Question: which of 11 crystals of space group Pm has a formation energy of -2.72 eV/atom, within 0.05 eV/atom? The formation energy is calculated with MACE-MPA-0 in MACE, one candidate at a time.

The mean nearest-neighbour distance of every candidate is known from earlier calculations and listed below.

\begin{tabular}{lr}
\hline
candidate & mean nearest-neighbour distance (Å) \\
\hline
Sc3Al3Ga2N8 & 1.95 \\
Ni3IrSiGe3 & 2.37 \\
MgBe3O4 & 1.68 \\
SiGe3Sn4 & 2.54 \\
Sc2In3B3N8 & 1.79 \\
NiCuAg4Sn2 & 2.81 \\
Pb2TeS & 2.90 \\
PdPtIr2Si2Ge2 & 2.44 \\
Ni3Pd2PtSi3 & 2.35 \\
Ni3PtGe4 & 2.40 \\
NbW2CN2 & 2.06 \\
\hline
\end{tabular}

Among crystals of space group Pm, those whose mean nearest-neighbour distance is larger have mostly shown a higher formation energy in earlier results. The search uses this as a guide.

NbW2CN2 comes first. Its formation energy is -0.30 eV/atom.

The result is too high. Next comes MgBe3O4, whose mean nearest-neighbour distance is smaller (1.68 Å). It gives -2.74 eV/atom.

With this result the search has found its crystal, after two runs.